# Biaxial strain in the (0001) plane needed to reach a target effective hole mass for AlGaO3 (R3c)

At which biaxial strain in the (0001) plane does the effective hole mass of AlGaO3 (R3c) reach 1.505 mₑ, within 0.002 mₑ? Calculations with PBE in CP2K answer this. At settings other than -1.6, -0.8, 0, +0.8 and +1.6 %, no runs can be done.

The search begins at 0 %, with a result of 1.510 mₑ. That is too high, and one run does not show which way to go, so a second run follows at -0.8 %. It gives 1.505 mₑ. This falls within the tolerance, so the search for 1.505 mₑ ends with two runs.